Question: which of 13 crystals of space group Pmm2 that contain oxygen has a minimum direct gap of 2.73 eV, within 0.10 eV? The minimum direct gap is calculated with WC in SIESTA, one candidate at a time. The volume per atom of each candidate is known from earlier calculations and listed below.

```
candidate   volume per atom (Å³)
W3MoO12                    13.91
Ba2ZrTiO6                  13.83
ZrTi2Pb3O9                 13.25
ZrHf2SiO8                  10.53
BaZr2SnO6                  14.55
Sr2ScTaO6                  13.12
Sr2LaTaO6                  16.94
Sr2TaBiO6                  16.58
SrZr2SnO6                  14.24
Cs2TaNbO6                  17.55
ZrHf2GeO8                  10.85
ZrHf2Pb3O9                 14.20
HfWO5                      14.11
```

In earlier results for crystals of space group Pmm2 that contain oxygen, volumes per atom and minimum direct gaps mostly rise together. A larger volume per atom thus suggests a larger minimum direct gap.

The first candidate is BaZr2SnO6. Its minimum direct gap comes out as 3.05 eV. The value exceeds the target, so the choice moves to a smaller volume per atom. Ba2ZrTiO6 (13.83 Å³) gives 2.68 eV. That is the crystal we were looking for, found after two runs.